Which of 15 crystals that contain zinc has a minimum direct gap of 1.62 eV, within 0.10 eV? We calculate the minimum direct gap with LDA in FLEUR, one candidate at a time. Before these calculations, the crystal structures were relaxed with PBE.

Each candidate comes with a known mean atomic mass, as listed below:

```
candidate	structure	mean atomic mass (u)
Mg5ZnO6	C2/m	23.57
LaZnPO	P4/nmm	62.82
Zn3Cd5SeS7	P3m1	66.35
ZnF2	Pbcn	34.46
ZnCdSe2	R3m	83.93
ZnCd2TeSe2	P3m1	95.96
ZnHg2Te3	C2	141.56
Zn3HgS4	P3m1	65.62
MgZnO2	R3m	30.42
Zn3Pb5SeS7	P3m1	95.97
Zn2In2O5	P6_3/mmc	48.93
ZnCd2Te3	I-4m2	112.17
Zn3CdTe4	P3m1	102.37
ZnAl2Se4	I-4	62.18
MgZnSe2	R-3m	61.91
```

The choice follows a trend from earlier results for crystals that contain zinc: those with a higher mean atomic mass mostly have a smaller minimum direct gap.

Starting with ZnHg2Te3, we find a minimum direct gap of 0.79 eV. The value falls short, so the search moves to a lower mean atomic mass. ZnCd2Te3, at 112.17 u, returns 0.45 eV. Against the rule of thumb, ZnCd2Te3 takes us further from the target. The mean atomic mass does not decide the outcome alone. A lower mean atomic mass should raise the value, so we try Zn3Cd5SeS7 (66.35 u) and find 0.43 eV. Here the rule of thumb fails: Zn3Cd5SeS7 moves away from the target, which shows that the mean atomic mass is only part of the picture. A lower mean atomic mass should raise the value, so we try MgZnO2 (30.42 u) and find 1.57 eV. That matches the target of 1.62 eV, and the search stops after four runs.